Search over biaxial strain in the (0001) plane for a chosen maximum zone-centre phonon frequency without LO shift in AlCuO2 (R-3m)

Aim: find the biaxial strain in the (0001) plane at which AlCuO2 (R-3m) has a maximum zone-centre phonon frequency without LO shift of 760 cm⁻¹, within 1 cm⁻¹. Calculations with PBEsol in VASP 6.6.1. Available settings for the runs: -3, -2, -1 and 0 %. No other values can be run.

At 0 % the first run gives 753 cm⁻¹.

The starting setting was the end of the available range, and its value was too low. The search can move in one direction only. Next: -1 %, giving 760 cm⁻¹.

That meets the target 760 cm⁻¹ within tolerance. Search stopped after two runs.